The aim was a density of 4.72 g/cm³ for Mg6ZnCdO8 (P2/m), to within 0.01 g/cm³, by adjusting the biaxial strain in the (010) plane. The calculations used PET-MAD-S 1.6 in UPET. No settings other than 0, +0.5, +1 and +1.5 % can be used for the runs.

At 0 %, the calculation gives 4.76 g/cm³.

Because stretching a crystal usually lowers its density, and the current value is too high, the appropriate next step is +1 %. The run there gives 4.69 g/cm³.

Drawing a straight line through the two most recent points puts the target near +0.57 %, so the next run is at +0.5 %, the closest setting available, and it yields 4.73 g/cm³.

This agrees with 4.72 g/cm³ within the tolerance, so no further runs are needed.